We seek the biaxial strain in the (010) plane at which FeCo7 (Fmmm) has a volume per atom of 11.047 Å³, to within 0.020 Å³. The answer comes from MACE-MPA-0 calculations run in MACE 0.3.16. Calculations are available only at -3, -2, -1 and 0 %.

A first run at 0 % gives 11.079 Å³. Because stretching a crystal usually gives it more volume, the search can respond to a value that is too high in a definite way. It continues with −2 %. That run gives 10.912 Å³.

With the target between the values at −2 % and 0 %, the search moves to −1 %. This run gives 11.004 Å³. The settings −1 % and 0 % are neighbours, and their results enclose the target of 11.047 Å³. Both fall outside the tolerance. Of the two, 0 % is closer, with 11.079 Å³. The target would be reached at about −0.4 % on a straight line between them.

For reference, the runs are listed below. The order follows the sequence of the calculations.

| strain (%) | volume per atom (Å³) |
|---|---|
| 0 | 11.079 |
| −2 | 10.912 |
| −1 | 11.004 |